We look for the strain along [010] under uniaxial stress at which the volume per atom of SiGeO4 (Cmmm) reaches 8.924 Å³, within 0.009 Å³, using rigid-ion Morse in LAMMPS. Any run has to use one of 0, +1, +2 and +3 %.

We start at +3 % and obtain 9.041 Å³. So far the result is too high. Given that stretching a crystal usually gives it more volume, +2 % is the natural next step, and it gives 8.982 Å³. Linearly, the last two runs point to about +1.0 %. Running at +1 %, the nearest available, yields 8.924 Å³. Since this falls within the tolerance, no further run is needed.